Finding the share of Nb replaced by Ta at which Rb2KNb3O9 (P3m1) reaches a target elastic constant C33

At which share of Nb replaced by Ta does the elastic constant C33 of Rb2KNb3O9 (P3m1) come to 213 GPa, within 3 GPa? This was determined from r2SCAN calculations in the unnamed plane-wave code. Only the settings 0, 33.3, 66.7 and 100 % are accessible in the present set of runs.

We started at 66.7 %, which gives 253 GPa. To establish a direction after this too-high value, we calculated at 100 %, obtaining 276 GPa. At 0 %, the setting closest to the linear estimate of 9 %, the result is 213 GPa. The result agrees with the target of 213 GPa within the tolerance, so the search stopped here.